The task: find the share of Al replaced by Ga at which the lattice parameter a of Al5InAs5P (Cm) comes to 17.791 Å, within 0.004 Å. The runs use PET-OMat-S in UPET 0.3.1. We may pick from 0, 40, 60, 80 and 100 %. No other setting can be run.

First try: 60 %. This gives 17.815 Å. Too high, then. With one run, the direction is not yet clear. We try 80 % next and get 17.830 Å. Draw a straight line through the last two results. It hits the target at about 28 %. We run the nearest setting, 40 %, and get 17.790 Å. This is close enough to 17.791 Å. The answer is 40 %, with 17.790 Å, after three runs.